# Finding a crystal with a set band gap among crystals of space group P-1

Among 10 crystals of space group P-1, I am looking for one with a band gap of 2.649 eV, within 0.100 eV. I calculate the band gap one candidate at a time with SCAN in VASP. The crystal structures used here had already been relaxed with PBEsol before I ran these calculations. The candidates are listed below with their known values of mean atomic mass.

| candidate | mean atomic mass (u) |
|---|---|
| Fe2SbAsS2 | 62.1 |
| Li2NiW2O8 | 43.7 |
| Y2TaNbO8 | 48.3 |
| Si2GeSnO8 | 31.3 |
| Li4TeO5 | 23.5 |
| KMoS2 | 49.8 |
| W3Mo | 161.9 |
| K4TeO5 | 36.4 |
| Ag4TeO5 | 63.9 |
| Na4TeO5 | 30.0 |

To choose the next candidate, I relied on earlier results for crystals of space group P-1: in these, a higher mean atomic mass mostly comes with a smaller band gap.

I started with Li4TeO5. Its band gap comes out as 3.396 eV. Above target, so the next candidate is Li2NiW2O8, with a higher mean atomic mass of 43.7 u. It gives 2.266 eV. Drawing a straight line through the two latest results suggests a mean atomic mass of roughly 36.9 u. The closest remaining crystal is K4TeO5, at 36.4 u, which yields 2.331 eV. Since the result is too low, I moved to Na4TeO5, whose mean atomic mass is lower at 30.0 u. The result is 2.603 eV. With this result, I have found the crystal I was looking for, after four runs.